At which strain along [110] under uniaxial stress does the volume per atom of Fe (fcc) reach 11.706 Å³, within 0.002 Å³? This is answered with MEAM calculations in LAMMPS. Only the following settings can be run: -1.5, -1, -0.5 and 0 %.

The first run, at 0 %, gives 11.782 Å³.

The value so far is too high. Since stretching a crystal usually gives it more volume, the next setting should lie on the side that corrects this, so the next run uses -0.5 %. It gives 11.707 Å³. That is close enough to the target 11.706 Å³, and the search ends after two runs.